Of 13 crystals that contain magnesium, the one whose density equals 10.28 g/cm³ to within 0.20 g/cm³ is to be identified. Calculations are done singly, with MACE-MPA-0 using MACE 0.3.16. For all candidates, the mean atomic mass is available in advance. The values are as follows.

| candidate | mean atomic mass (u) |
|---|---|
| Mg2PbP2 (P-4m2) | 64 |
| Mg3AsP (Cmme) | 36 |
| Ba4MgZr5O15 (Cmmm) | 51 |
| Mg3Hg3Se5S (P31m) | 92 |
| MgWO4 (P2/c) | 45 |
| MgZn (Pmma) | 45 |
| Mg2ZnAu3 (R-3m) | 117 |
| MgAs2O6 (Cmmm) | 30 |
| CaMgZr2P4 (P4/mmm) | 46 |
| Mg12In2CdAg (I4/mmm) | 46 |
| MgZnCd2O4 (Pm) | 47 |
| Mg2SeS (Cm) | 40 |
| Mg2Zn3Cd3O8 (P3m1) | 44 |

The choice is guided by a trend seen in earlier results for crystals that contain magnesium: where the mean atomic mass is higher, the density is mostly higher as well.

First, MgZnCd2O4 was calculated, giving 5.46 g/cm³. The result falls short of the target. The next candidate is therefore Mg2ZnAu3, whose mean atomic mass is higher at 117 u. Its result was 10.41 g/cm³. This identifies the crystal in question, and no further candidates were examined.